The question addressed here is which of 8 crystals of space group P4mm that contain nitrogen has a density of states near the Fermi level of 0.35 states/eV per atom, within 0.01 states/eV per atom. The density of states near the Fermi level is calculated with HSE06 in the unnamed plane-wave code, one candidate at a time.

The table below gives, for each candidate, the mean nearest-neighbour distance from earlier calculations.

\begin{tabular}{lr}
\hline
candidate & mean nearest-neighbour distance (Å) \\
\hline
TiMoCN & 2.11 \\
TiVCN & 2.04 \\
TiNbCN & 2.14 \\
Nb2V2CN3 & 2.04 \\
Hf2Nb2CN3 & 2.18 \\
HfTiCN & 2.18 \\
Ti2Nb2CN3 & 2.11 \\
Zr2Nb2CN3 & 2.19 \\
\hline
\end{tabular}

Within crystals of space group P4mm that contain nitrogen, earlier results show a lower density of states near the Fermi level mostly accompanying a larger mean nearest-neighbour distance, which guides the selection. A first calculation for Nb2V2CN3 yields 0.53 states/eV per atom. Since the value is too high, a candidate with a larger mean nearest-neighbour distance follows, namely TiNbCN with 2.14 Å. The calculation gives 0.35 states/eV per atom. This identifies the crystal sought, after two runs.